This search looked for the biaxial strain in the (0001) plane that gave ZnCdO2 (P3m1) a volume per atom of 14.05 Å³, within 0.02 Å³. The volume per atom was calculated with PBEsol, using VASP 6.6.1. We were able to run the calculations at -1.5, -0.75, 0, +0.75 and +1.5 % and at no other settings.

I started at -0.75 %, which gave 13.84 Å³. At this point the value was too low. From physics, stretching a crystal usually gives it more volume. Following this, 0 % was run next and gave 13.95 Å³. From a straight line through the two most recent runs, the target lay at about +0.68 %. The next run was made at +0.75 %, the nearest available setting, and gave 14.05 Å³. Since this lay within the tolerance, no further runs were needed, and three runs had been made in total.